## A screen of crystals that contain nickel for a chosen maximum zone-centre phonon frequency without LO shift

We search 10 crystals that contain nickel for one with a maximum zone-centre phonon frequency without LO shift of 282.4 cm⁻¹ to within 9.0 cm⁻¹, running PBE calculations in the unnamed code one candidate at a time.

Earlier calculations give the volume per atom of each candidate, listed below.

```json
[
  {"candidate": "Ni4Si3Ge (R3)", "volume per atom (Å³)": 11.97},
  {"candidate": "Ni3PdSi4 (P2_1/m)", "volume per atom (Å³)": 12.96},
  {"candidate": "In2NiAg (F-43m)", "volume per atom (Å³)": 18.74},
  {"candidate": "YNi2Ge2 (I4/mmm)", "volume per atom (Å³)": 16.28},
  {"candidate": "CoNiF4 (Cmmm)", "volume per atom (Å³)": 11.75},
  {"candidate": "NiH (rock salt)", "volume per atom (Å³)": 6.45},
  {"candidate": "Ti4CrFe2Ni (R3m)", "volume per atom (Å³)": 13.26},
  {"candidate": "Ni3Pt (Cu3Au type)", "volume per atom (Å³)": 12.21},
  {"candidate": "La4NiS6O (P6_3mc)", "volume per atom (Å³)": 21.95},
  {"candidate": "FeNi (P4/mmm)", "volume per atom (Å³)": 11.32}
]
```

Earlier results for crystals that contain nickel show that those with a larger volume per atom mostly have a lower maximum zone-centre phonon frequency without LO shift. We use this to guide the choice. We start with NiH, whose maximum zone-centre phonon frequency without LO shift comes out as 506.1 cm⁻¹. We need to come down, so we try a larger volume per atom: YNi2Ge2 at 16.28 Å³, which gives 253.1 cm⁻¹. That is too low, so the next candidate should have a smaller volume per atom: Ni3PdSi4, with 12.96 Å³. It gives 419.5 cm⁻¹. Since the result is above the target, we pick a crystal with a larger volume per atom, namely Ti4CrFe2Ni (13.26 Å³). It gives 280.4 cm⁻¹. This is close enough, so the search ends with this crystal after four runs.